**Adjusting the pressure to set the maximum zone-centre phonon frequency without LO shift of ZnCdSeS (P3m1)**

In this section, the pressure was sought at which the maximum zone-centre phonon frequency without LO shift of ZnCdSeS (P3m1) reached 424 cm⁻¹ to within 2 cm⁻¹. The runs were made with Stillinger-Weber in LAMMPS. No settings other than 0, 2, 4 and 6 GPa could be used for the runs.

At 6 GPa, the first calculation yielded 458 cm⁻¹.

The first run used the extreme setting at one end of the available range, and its value was already too high. Only settings on one side of it could therefore bring the value down, and the next run used 4 GPa, which gave 448 cm⁻¹.

A straight line through the two most recent runs met the target at roughly -0.8 GPa. Since 0 GPa was the nearest available setting, it was taken next. It gave 425 cm⁻¹.

This result met the target of 424 cm⁻¹ within the tolerance, which ended the search after three runs.